Tuning the band gap of SiO2 (rutile) by biaxial strain in the (001) plane

For SiO2 (rutile), the biaxial strain in the (001) plane is varied until the band gap comes within 0.1 eV of 6.9 eV, with each setting calculated in the unnamed code at the r2SCAN level. The available settings are limited to -2, -1, 0, +1 and +2 %, and no runs are possible at other values.

The first run is made at 0 % and gives 6.5 eV. The value obtained so far lies below the target. To determine the direction in which to proceed, a run at +2 % is added, and 6.2 eV is obtained. From a linear estimate based on the last two results, the target is expected near -2.7 %. The closest setting that can be used is -2 %, where 6.9 eV is obtained. With this result inside the tolerance, the search is complete after three runs.